Here the search runs over 12 crystals with the cubic perovskite structure: the aim is a minimum direct gap of 2.2 eV, within 0.2 eV, and each candidate is calculated on its own with PBE in Quantum ESPRESSO. The formation energy of every candidate is known from earlier calculations and is listed here.

| candidate | formation energy (eV/atom) |
|---|---|
| ScBiO3 | −2.032 |
| CaLiF3 | −3.358 |
| CsCaCl3 | −2.334 |
| LaScO3 | −3.315 |
| RbSnI3 | −1.013 |
| LaAlO3 | −3.274 |
| KPbCl3 | −1.465 |
| LaLuO3 | −3.202 |
| LiNbO3 | −2.395 |
| CsSnI3 | −1.076 |
| KSnI3 | −0.964 |
| CsPbBr3 | −1.399 |

Looking at earlier results for crystals with the cubic perovskite structure, a higher formation energy generally comes with a smaller minimum direct gap. This trend, limited to crystals with the cubic perovskite structure, shapes the search.

We start with LaScO3, which gives 2.9 eV. Since the value is above the target, a crystal with a higher formation energy comes next. LaLuO3, whose formation energy is −3.202 eV/atom, yields 2.4 eV. This crystal is the one the search set out to find.